# Fermi velocity of HfTe2 (CdI2 type) as a function of biaxial strain in the (0001) plane

Calculations with LDA, carried out in FLEUR MaX-R8.1, are used to find the biaxial strain in the (0001) plane that brings the Fermi velocity of HfTe2 (CdI2 type) to 4.3 ×10⁵ m/s, within 0.1 ×10⁵ m/s. All structures were first relaxed with r2SCAN+D3(BJ). Runs exist for -3.6, -2.4, -1.2 and 0 % only.

The search begins at −2.4 %, with a result of 5.1 ×10⁵ m/s. This is too high. A single run does not show which way to go, so a second run is made at 0 %. It gives 4.3 ×10⁵ m/s. With that, the result lies within the tolerance, and the search stops after two runs.